**Volume per atom among crystals of two elements**

Which of 9 crystals of two elements has a volume per atom of 15.76 Å³, within 0.80 Å³? The volume per atom is calculated with BLYP+D4 in VASP, one candidate at a time.

The mean atomic mass of each candidate is already known and is listed below.

\begin{tabular}{lr}
\hline
candidate & mean atomic mass (u) \\
\hline
MgB2 (P6/mmm) & 15.31 \\
TiSi2 (Fddd) & 34.68 \\
PbS (Cmcm) & 119.63 \\
FeI2 (CdI2 type) & 103.21 \\
BAs (zinc blende) & 42.87 \\
FeO (WC type) & 35.92 \\
BiS (CsCl type) & 120.52 \\
BaS (rock salt) & 84.70 \\
GaN (rock salt) & 41.87 \\
\hline
\end{tabular}

The choice is guided by earlier results for crystals of two elements, in which a higher mean atomic mass mostly coincides with a larger volume per atom.

The first candidate is FeO, with a volume per atom of 9.79 Å³.

This is too low, so a crystal with a higher mean atomic mass is next: BAs, with a mean atomic mass of 42.87 u. It gives 13.60 Å³.

Below the target, the search moves to a higher mean atomic mass and takes BaS (84.70 u). This gives 33.65 Å³.

After three runs, the search was closed without finding the sought crystal. The results indicate that a match requires mean atomic mass from 42.87 u to 84.70 u. None of the candidates not yet computed lies within these bounds. The best result was 13.60 Å³, obtained for BAs.